Finding the biaxial strain in the (0001) plane that gives MnSnO3 (R3c) its wanted strain normal to the plane

This search asks at which biaxial strain in the (0001) plane MnSnO3 (R3c) reaches a strain normal to the plane of 2.2 %, within 0.2 %. The unnamed code with PBEsol supplies the values. Only the settings -2, -1, +1 and +2 % are available for a run, and the search stays within them.

A first run at −1 % returns 1.1 %.

So far the value is too low. We know that a crystal that is stretched in a plane usually gets thinner across it. This points to −2 % as the next setting, and it yields 2.3 %.

The search ends here, since the result matches 2.2 % within the tolerance.